# Finding the biaxial strain in the (10-10) plane that gives SiC (P6_3mc) its target strain normal to the plane

At which biaxial strain in the (10-10) plane does the strain normal to the plane of SiC (P6_3mc) hit −0.821 %, within 0.100 %? We find out by running PBE calculations in the unnamed code. Keep in mind that the calculations can only be done at -3, -1.5, +1.5 and +3 %.

The first run, at −3 %, gives 1.081 %. So far the result is too high. We know that a crystal that is stretched in a plane usually gets thinner across it, so that points to −1.5 % as the next setting. It gives 0.513 %. The straight line through the two most recent runs hits the target around +2.0 %. At +1.5 %, the nearest available setting, we get −0.463 %. A linear estimate from the last two points puts the target near +2.6 %, so we run the closest setting, +3 %, and get −0.881 %. The search ends here, since this is within the tolerance. Total: four runs.

Here is the full list of runs described above, in order:

| strain (%) | normal strain (%) |
|---|---|
| −3 | 1.081 |
| −1.5 | 0.513 |
| 1.5 | −0.463 |
| 3 | −0.881 |